This section describes a search for the biaxial strain in the (001) plane that brings the mean nearest-neighbour distance of CrMoSb4 (P2/m) to 2.7172 Å, within a tolerance of 0.0010 Å. All runs used PET-OMat-S in UPET 0.3.1. Only the settings -1.5, -1, -0.5 and 0 % are accessible in these calculations.

We started at 0 %, which gives 2.7214 Å.

At this point the value is too high. It is known that stretching a crystal usually moves its atoms apart. Following this, we chose −0.5 %, which gives 2.7142 Å. The target of 2.7172 Å lies between the results for the neighbouring settings −0.5 % and 0 %, but neither result is within the tolerance. The closest is −0.5 %, with 2.7142 Å. A straight line between the two results reaches the target at about −0.29 %.